We search 8 crystals of space group Cmc2_1 that contain oxygen for one with a density of 5.456 g/cm³ to within 0.060 g/cm³, computing each candidate in turn with SevenNet-0 in SevenNet 0.13.0. For all candidates, the mean atomic mass is available beforehand:

| candidate | mean atomic mass (u) |
|---|---|
| Mg3Zr2O7 | 30.6 |
| ScNbO4 | 33.6 |
| La3AlO6 | 54.0 |
| MgZn2O3 | 33.8 |
| NbInO4 | 45.3 |
| TiSiO4 | 23.3 |
| BaCaSnO4 | 51.4 |
| TiTaO4 | 48.8 |

Prior data on crystals of space group Cmc2_1 that contain oxygen link a higher mean atomic mass with a higher density in most cases. This relation directs the search.

The first candidate is Mg3Zr2O7, with a density of 4.330 g/cm³. To raise the result, the search moves to a higher mean atomic mass with MgZn2O3 (33.8 u), which gives 4.549 g/cm³. The last two results, joined by a straight line, point to a mean atomic mass of roughly 47.1 u. TiTaO4, with 48.8 u, is nearest among those left and returns 6.258 g/cm³. A straight line through the last two results puts the target at a mean atomic mass of about 41.8 u. Of the remaining candidates, NbInO4 comes nearest (45.3 u) and gives 5.460 g/cm³. The search concludes with this crystal, which matches the target.